At what share of Ti replaced by W does TiCu (P4/nmm) reach a lattice parameter a of 3.1346 Å, to within 0.0050 Å? Calculations with PBE in VASP answer this. We can run calculations at 0, 25, 50, 75 and 100 % and at no other settings.

The first run, at 100 %, gives 3.2129 Å. The first run used the setting at one end of the range, and its value came out too high. That leaves only the settings on one side, so 50 % is tried next. It gives 3.1805 Å. The result moved towards the target without reaching it, so 0 %, further along, is next. It yields 3.1207 Å.

Between 0 % and 50 % the result crosses the target, so we run at 25 %, which sits between the two. This yields 3.1329 Å. That is close enough to the target of 3.1346 Å, and the search stops after four runs. If we interpolate between the runs, exactly 3.1346 Å corresponds to about 25.9 %.